Pressure as a control parameter for the lattice parameter a of TaNb2VN4 (R3m)

This section determines which pressure brings the lattice parameter a of TaNb2VN4 (R3m) to 3.074 Å within 0.001 Å, using PBE in CP2K. Calculations are available only at 0, 1.5, 3 and 4.5 GPa.

The initial run is made at 3 GPa and gives 3.078 Å.

So far the value is too high. It is known that pressure usually shortens the lattice parameters. The next run accordingly used 4.5 GPa and obtained 3.073 Å. The result is close enough to 3.074 Å to lie within the tolerance, so the search stops here.